C (diamond): setting the electron affinity by way of the thickness of a hydrogen-capped film with (111) faces

Here the task is to find which thickness of a hydrogen-capped film with (111) faces gives C (diamond) an electron affinity of 0.823 eV, within 0.010 eV, and PBEsol calculations in GPAW 26.7.0 do the work. We're limited here, because the only settings available for a run are 4.1, 8.2, 12.3 and 16.4 Å.

First we try 12.3 Å. That gives 0.788 eV. We're too low, and we need a second point to see the trend, so we run at 16.4 Å. The result is 0.786 eV.

The last step moved us away from the target, so the next run is at 4.1 Å, on the other side. It gives 1.044 eV. The target is somewhere between 4.1 Å and 12.3 Å. We pick 8.2 Å, which lies between them, and that gives 0.820 eV. So we have hit the target of 0.823 eV within the tolerance, and it took four runs in total.

The following table lists each of these runs, from the first one to the last.

| thickness (Å) | electron affinity (eV) |
|---|---|
| 12.3 | 0.788 |
| 16.4 | 0.786 |
| 4.1 | 1.044 |
| 8.2 | 0.820 |